For Ru (hcp), we search for the pressure that brings the mean nearest-neighbour distance to 2.6200 Å within 0.0020 Å. Each run is a PW91 calculation in GPAW. For this question the available settings are 0, 4, 8 and 16 GPa. Intermediate values cannot be run.

At 0 GPa, the first calculation gives 2.6591 Å. The result so far is too high, and pressure usually brings the atoms closer together. On that basis the search continues with 4 GPa, which returns 2.6485 Å. Following a straight line through the last two runs leads to roughly 14.8 GPa. The closest available setting, 16 GPa, yields 2.6200 Å. That is close enough to the target of 2.6200 Å, and the search stops after three runs.